The task: among 10 crystals that contain caesium, find a crystal with a minimum direct gap of 1.755 eV, within 0.100 eV. VASP 6.6.1 with LAK calculates one candidate after another. The crystal structures come from an earlier relaxation with r2SCAN. The table below lists the mean atomic mass of each candidate, which is already known:

| candidate | mean atomic mass (u) |
|---|---|
| Cs2AgSbBr6 (Fm-3m) | 97.5 |
| CsScTl2F6 (I4/m) | 70.1 |
| Cs2CdSnBr2Cl4 (I4/mmm) | 79.9 |
| Cs2GeCl6 (Fm-3m) | 61.2 |
| CsCuCl2 (P4/nmm) | 66.8 |
| CsLiCl2 (P4/nmm) | 52.7 |
| Cs2RbAsBr6 (Fm-3m) | 90.6 |
| Cs2PtBr6 (Fm-3m) | 104.5 |
| CsRbAl2Cl6 (F-43m) | 48.5 |
| Cs2Te3 (Cmc2_1) | 129.7 |

Among crystals that contain caesium, a higher mean atomic mass mostly goes with a smaller minimum direct gap, as earlier results show. The search uses this to choose its candidates.

For CsCuCl2, the first candidate, the calculated minimum direct gap is 2.277 eV. Too high, so we pick a crystal with a higher mean atomic mass, namely CsScTl2F6 at 70.1 u. It yields 4.539 eV. With CsScTl2F6, the result departs from the target despite the rule of thumb, so the mean atomic mass alone does not settle it. A higher mean atomic mass should bring the value down, so we try Cs2Te3 (129.7 u) and find 1.009 eV. This is too low, so the next candidate has a lower mean atomic mass: Cs2PtBr6, with 104.5 u. It gives 1.752 eV. This crystal is therefore the one the search looks for.